We seek the biaxial strain in the (001) plane at which ZrHfO4 (P-4m2) attains an in-plane stress of 5.968 GPa to within 1.000 GPa, determining it through AM05 calculations in Quantum ESPRESSO 7.5. Only the settings -2, -1, +1 and +2 % are accessible to the calculations, which restricts the comparison to these points.

At -1 %, the initial calculation yields -5.944 GPa.
The result so far was too low, and since more stretching needs more tensile stress, the next run used +1 %, which gave 5.587 GPa.
As this result falls within the tolerance around the target of 5.968 GPa, the search stopped at this point.